We search 12 bismuth-doped crystals for one with a change in volume per atom of 3.921 %, within 0.100 %. Each candidate is calculated in turn with LDA in CP2K.

The table below lists the distance to the site's neighbours of each candidate, taken from earlier calculations.

```
candidate	crystal structure	defect	mean distance to neighbours (Å)
MgSc2Se4	I4_1/amd	Bi-doped, cell of 28 atoms	2.743
MgO2	Pa-3	Bi-doped, cell of 48 atoms	2.330
TiMoTe2Se2	P3m1	Bi-doped, cell of 24 atoms	2.864
SiGe	zinc blende	Bi-doped, cell of 32 atoms	2.664
Mo4Te3Se3S2	P3m1	Bi-doped, cell of 36 atoms	2.874
Si2Ge2SnC	P3m1	Bi-doped, cell of 24 atoms	2.629
Sn3TeSe2	P-3m1	Bi-doped, cell of 24 atoms	3.057
SiSn	P3m1	Bi-doped, cell of 24 atoms	2.821
Sb2Te3	R-3m	Bi-doped, cell of 35 atoms	3.008
Si11Ge3	Cm	Bi-doped, cell of 28 atoms	2.641
Sn2SbCl	R-3m	Bi-doped, cell of 28 atoms	3.062
Si7Sn	Amm2	Bi-doped, cell of 32 atoms	2.599
```

The choice is guided by a trend seen in earlier results for bismuth-doped crystals: a larger distance to the site's neighbours mostly means a smaller change in volume per atom.

1. For Bi-doped Mo4Te3Se3S2, the first candidate, the change in volume per atom is -0.135 %.
2. Since the value is too low, we move to Bi-doped MgO2, which has a smaller distance to the site's neighbours (2.330 Å). The result is 3.964 %.

This crystal is the one we were looking for.